## Films that contain selenium: locating a target surface energy

Calculations with PBEsol in Quantum ESPRESSO 7.5, done one candidate at a time, are used to find which of 8 films that contain selenium has a surface energy of 0.151 J/m² within 0.030 J/m². Known values of the mean nearest-neighbour distance from earlier calculations are collected for all candidates here.

```
candidate          crystal structure    film  mean nearest-neighbour distance (Å)
InMo3Se3(0001)                P6_3/m  11.2 Å                                 2.64
TiSe(10-10)                NiAs type  11.6 Å                                 2.51
Hg2TeSe(010)                  Pmc2_1   7.7 Å                                 2.67
MgPbSeS(11-20)                   R3m   4.0 Å                                 2.52
Zn3Hg2SeS4(11-20)                R3m   5.9 Å                                 2.32
MgHg2SeS2(11-20)                P3m1   6.3 Å                                 2.48
Hg3Te2Se(100)                  I-4m2   9.0 Å                                 2.69
CoPtSeO(11-20)                   R3m   6.1 Å                                 1.97
```

In earlier results for films that contain selenium, crystals whose mean nearest-neighbour distance is larger mostly had a lower surface energy. The search follows this rule within the family. Starting with MgPbSeS(11-20) gives 0.302 J/m². With the result too high, InMo3Se3(0001) is chosen for its larger mean nearest-neighbour distance of 2.64 Å. It returns 1.030 J/m². Against expectation, the result for InMo3Se3(0001) moves away from the target, so mean nearest-neighbour distance is not the only influence. Since the result exceeds the target, Hg3Te2Se(100) follows, its mean nearest-neighbour distance being larger at 2.69 Å. The result is 0.171 J/m². Here the crystal that was looked for is found, and no further candidates are needed.